Among 11 crystals of two elements, which one reaches a volume per atom of 26.92 Å³, within 0.90 Å³? We calculate the volume per atom with PBEsol+D4 in the unnamed code, candidate by candidate.

We already know the mean atomic mass of every candidate. It is listed below:

```
candidate	mean atomic mass (u)
ZnSe (zinc blende)	72.18
PbS (rock salt)	119.63
PbSe (rock salt)	143.09
Ta2Si (I4/mcm)	129.99
SnSb (rock salt)	120.23
KBr (rock salt)	59.50
LaTe (rock salt)	133.25
PdTe2 (CdI2 type)	120.54
PbTe (rock salt)	167.40
BN (P6_3/mmc)	12.41
AlN (zinc blende)	20.49
```

For crystals of two elements, mean atomic mass and volume per atom tend to rise together. A higher mean atomic mass mostly means a larger volume per atom. This trend steers the search. The first candidate is BN. Its volume per atom comes out as 8.78 Å³. Below the target, so we move to a higher mean atomic mass. PbS (119.63 u) yields 25.15 Å³. The linear estimate from the last two results is a mean atomic mass of about 131.22 u. Among the remaining candidates, Ta2Si is nearest, with 129.99 u. The result is 15.67 Å³. The result for Ta2Si moved away from the target, against the rule of thumb. So the mean atomic mass is not all that counts. The search continues. We are below the target. We pick a crystal with a higher mean atomic mass. That is PbTe, with 167.40 u, and it gives 32.62 Å³. Linear estimate from the last two results: mean atomic mass about 154.82 u. Closest remaining candidate PbSe (143.09 u) gives 27.76 Å³. This is the crystal we were looking for. Its result matches the target, 26.92 Å³.